A volume per atom of 10.602 Å³, within 0.030 Å³, was sought for ZrHfO4 (P-4m2) by varying the biaxial strain in the (001) plane. All runs were performed with PBEsol in ABINIT. The settings available for the runs are limited to -2, -1, 0, +1 and +2 %.

A first run was made at 0 % and gave 10.947 Å³.

Because stretching a crystal usually gives it more volume, a value that is too high indicates on which side the next setting should lie. Accordingly, -2 % was tried, with a result of 10.613 Å³. The value agrees with the target of 10.602 Å³ within the tolerance, and the search was therefore stopped after two runs.